The question is at what pressure the lattice parameter b of TaVO5 (Pm) equals 3.70 Å, give or take 0.01 Å. Each run is a PET-OMat-S calculation in UPET 0.3.1. Only a fixed set of settings can be run here: 0, 1.5, 3, 4.5 and 6 GPa.

The first run, at 0 GPa, gives 3.72 Å. So far the result is too high. We know that pressure usually shortens the lattice parameters. That points to 1.5 GPa, which gives 3.70 Å. That meets the target. At 1.5 GPa, the value is 3.70 Å, and the search took two runs.